We run SIESTA with PBEsol+D3 at several values of the thickness of a film with (110) faces until the mean nearest-neighbour distance of CdTe (zinc blende) lies within 0.0008 Å of 2.7685 Å. The setup permits runs at 4.6, 9.2, 13.8 and 18.4 Å. No intermediate or further settings enter the calculation.

We begin with a run at 4.6 Å. It gives 2.7582 Å. The value from the first run is too low. That run used an extreme setting, so the search moves to the one side left open and tries 9.2 Å. The result is 2.7681 Å. The value falls within the tolerance. We stop the search.